The goal is the biaxial strain in the (11-20) plane at which SiSn (P3m1) has a mean nearest-neighbour distance of 2.535 Å, to within 0.002 Å. Each run uses PBE in CP2K. Runs are possible only at -2, -1, 0, +1 and +2 %.

The first run, at 0 %, gives 2.550 Å. The value so far is too high. Since stretching a crystal usually moves its atoms apart, the next setting is −1 %. It gives 2.535 Å. The target is met at −1 %, with 2.535 Å. That took two runs in total.